Calculations with PET-OMat-S in UPET are made for one candidate after another, to find which of 13 crystals of space group Immm has a longitudinal speed of sound of 6.005 km/s within 0.200 km/s.

For all candidates the mean atomic mass is known in advance, as listed here.

```
candidate	mean atomic mass (u)
Fe2WB4	48.40
Sc2GaN3	33.61
Co2RuSi6	43.05
Na5Br2Cl3	38.11
YSc2N3	36.81
SrY2CoO5	44.93
Mg6SiSn2	45.70
Ag3BrCl2	79.07
NbCr4N5	37.09
Ni4PtSi10	47.38
Hf3Ti4N7	58.93
ScMn2S3	41.84
V3CN2	32.14
```

Earlier results for crystals of space group Immm show that those with a higher mean atomic mass mostly have a lower longitudinal speed of sound. This guides the choice of candidates.

First, Mg6SiSn2 is calculated, giving 5.243 km/s.

As the value is below the target, ScMn2S3 is tried next, having a lower mean atomic mass (41.84 u). It yields 5.930 km/s.

This crystal fulfils the requirement. No further candidates are examined.